Here is a search problem. For AlGaO3 (C2/m), at which biaxial strain in the (001) plane does the minimum direct gap come to 5.546 eV within 0.020 eV? The runs use HSE06@PBE in GPAW. Keep in mind that the geometries come from an earlier relaxation with PBEsol. Only the settings -3, -2, -1 and 0 % are open to us, so we work with these.

The first run, at -3 %, gives 5.791 eV.

We began at one end of the range and got a value above the target. The search can only continue in one direction now. Trying -1 % gives 5.556 eV.

This meets the target of 5.546 eV within the tolerance, which took two runs in all.